Using PET-OMat-S in UPET, we searched among 16 crystals of three elements for one whose maximum zone-centre phonon frequency without LO shift is 804.0 cm⁻¹, allowing a deviation of 20.0 cm⁻¹, and calculated the candidates one by one. Earlier calculations have already given the mean nearest-neighbour distance for every candidate, and these values are collected in the following table.

| candidate | mean nearest-neighbour distance (Å) |
|---|---|
| Pt4SiGe (P4/mmm) | 2.50 |
| NiCu6Pt (P4/mmm) | 2.54 |
| Zr2WSi2 (P4/mbm) | 2.57 |
| ZnRhP2 (R3m) | 2.28 |
| YZn4Al8 (I4/mmm) | 2.69 |
| YTaO4 (P-4m2) | 2.11 |
| LaOs3Sn2 (P6/mmm) | 2.82 |
| Ba3Sn2O7 (I4/mmm) | 2.26 |
| TaIrO4 (P2_1/c) | 2.00 |
| CrSe2O6 (P2_1/c) | 1.76 |
| YGa2N3 (P3m1) | 2.02 |
| Na2MgSn (P6_3/mmc) | 3.13 |
| ScTi4Ta (F-43m) | 2.84 |
| Al2PN (P-3m1) | 2.21 |
| SrNb2C2 (P2/m) | 2.24 |
| Mg5Te4S (R3m) | 2.71 |

The selection was guided by the trend seen earlier for crystals of three elements, in which a larger mean nearest-neighbour distance mostly comes with a lower maximum zone-centre phonon frequency without LO shift.

1. The search opened with NiCu6Pt, which gave 247.8 cm⁻¹.
2. With the value below the target, we moved to CrSe2O6, whose mean nearest-neighbour distance of 1.76 Å is smaller, and found 963.7 cm⁻¹.
3. Following a straight line through the previous two results, we looked for a mean nearest-neighbour distance near 1.93 Å. The best match left was TaIrO4, with 2.00 Å, and it gave 796.9 cm⁻¹.

The search therefore stopped with this crystal as the one being looked for.